**Reaching a target volume per atom for ZrHf3WMoN6 (R3) by adjusting the biaxial strain in the (0001) plane**

The target is a volume per atom of 11.707 Å³ for ZrHf3WMoN6 (R3). A deviation of up to 0.020 Å³ is acceptable. We change the biaxial strain in the (0001) plane and calculate with MACE-MPA-0 in MACE 0.3.16. Keep in mind that only a few settings are available. They are -1.2, 0, +1.2 and +2.4 %.

First we try +2.4 %. We obtain 11.864 Å³.

The current value is too high. Here the physics helps, since stretching a crystal usually gives it more volume. The next setting is therefore +1.2 %. It gives 11.702 Å³.

We have hit the target within the tolerance. The search is over.